Here is a search problem. For SiO2 (C2/c), at which biaxial strain in the (001) plane does the volume per atom come to 10.79 Å³ within 0.03 Å³? The runs use non-SCC DFTB in DFTB+. The available settings are limited to -4.5, -3, -1.5 and 0 %.

As a starting point we take 0 %, which gives 11.01 Å³. So far the result is too high. Here it helps that stretching a crystal usually gives it more volume. Following that, we move to −1.5 %, which gives 10.79 Å³. We are within the tolerance now, and the search stops.